### Screening crystals that contain phosphorus for a target shear modulus

The target is a shear modulus of 34.44 GPa within 0.90 GPa. Candidates are 14 crystals that contain phosphorus, calculated successively with PET-OMAD-S+D3(BJ) in UPET. Previously calculated volumes per atom of the candidates are given below.

```
candidate	volume per atom (Å³)
AlP (wurtzite)	19.97
WPBr (R3m)	18.06
GaInP2 (P-4m2)	22.03
Al2In2SbAs2P (P1)	25.20
Al2AsP (P-4m2)	21.06
In4As3P (Amm2)	26.67
Al5InP6 (Cm)	20.66
AlGa2P3 (P3m1)	19.69
Ca3Ag3SbAsP (P-6)	20.09
Al5AsP4 (R3m)	20.40
NaCdP (P6_3mc)	23.59
In5As2P3 (Imm2)	25.71
In4GeP2Te (I-42m)	27.66
AlIn3P4 (Pmm2)	23.38
```

Guided by earlier results, in which crystals that contain phosphorus with a larger volume per atom mostly show a lower shear modulus, the search proceeds accordingly.

Al5AsP4 is tried first, with a shear modulus of 40.92 GPa. Too high. A larger volume per atom is needed, so AlIn3P4 (volume per atom 23.38 Å³) is calculated, giving 32.17 GPa. The linear estimate is a volume per atom of about 22.61 Å³. GaInP2, whose volume per atom is 22.03 Å³, comes nearest and gives 34.37 GPa. This crystal meets the target of 34.44 GPa, ending the search after three runs.